Among 14 crystals of space group P3m1, one with a density of 3.9 g/cm³ is sought. The tolerance is 0.3 g/cm³. Calculations run one by one with VASP and r2SCAN+rVV10.

The mean atomic mass of each candidate is already known. The table lists it.

```
candidate    mean atomic mass (u)
TaVMo                       109.3
SiSeS                        46.4
WSn2Se3S3                    83.8
GaInP2                       61.6
CdHgTeS                     118.2
MgGeN2                       31.2
NbSnSeS3                     64.5
Pt2MoTe3Se3                 122.9
HfPd4Te5Se5                 109.1
SnSbBr                      106.8
ZrHf2C2N                     81.0
MoSnTeSe3                    96.5
ScGe2SbS5                    52.5
AlIn2Sb2As                   95.8
```

This search draws on earlier results for crystals of space group P3m1. In those, the density was mostly higher when the mean atomic mass was higher. The next candidate is chosen accordingly.

Candidate one is NbSnSeS3. The calculated value is 4.9 g/cm³.

The value is too high. The search moves to a lower mean atomic mass. For ScGe2SbS5, with 52.5 u, the result is 4.1 g/cm³.

This result meets the target of 3.9 g/cm³. The search ends with this crystal.